# Finding the biaxial strain in the (0001) plane that gives AlGaInN3 (P3m1) a chosen density

Calculations with PBEsol in VASP are used to find out at which biaxial strain in the (0001) plane the density of AlGaInN3 (P3m1) equals 5.604 g/cm³, within 0.009 g/cm³. Only the following settings are available for runs: 0, +0.75, +1.5 and +2.25 %.

The run at 0 % comes first and gives 5.668 g/cm³. The value so far is too high. Since stretching a crystal usually lowers its density, the next setting should be +0.75 %. The run at +0.75 % gives 5.608 g/cm³. That is within the tolerance, and the search is complete.